Which biaxial strain in the (110) plane gives SiC (zinc blende) a minimum direct gap of 4.55 eV, within 0.02 eV? Runs with PBE in Quantum ESPRESSO settle it. Calculations are limited to the settings 0, +0.75, +1.5 and +2.25 %.

We start at +2.25 % and obtain 4.21 eV.

The first run used an end setting of the range and its result was too low, so only settings on one side remain. The next is +1.5 %, which gives 4.32 eV.

A straight line through the last two runs reaches the target near -0.07 %. The nearest available setting is 0 %, which gives 4.54 eV.

That meets the target 4.55 eV within the tolerance. Search complete after three runs.

The following table gives every run described above, listed in the order of execution.

| strain (%) | minimum direct gap (eV) |
|---|---|
| 2.25 | 4.21 |
| 1.5 | 4.32 |
| 0 | 4.54 |